At which biaxial strain in the (001) plane does the density of states near the Fermi level of RuO2 (rutile) come to 0.528 states/eV per atom, within 0.007 states/eV per atom? We find out with r2SCAN in VASP. The crystal structures come from an earlier relaxation with PBEsol. Our data set gives results at -2.4, -1.2, 0, +1.2 and +2.4 % only.

We begin with 0 %. This gives 0.491 states/eV per atom.

Too low. To find the direction we need a second point. At +1.2 % the result is 0.525 states/eV per atom. We are within the tolerance now, and the search stops after two runs.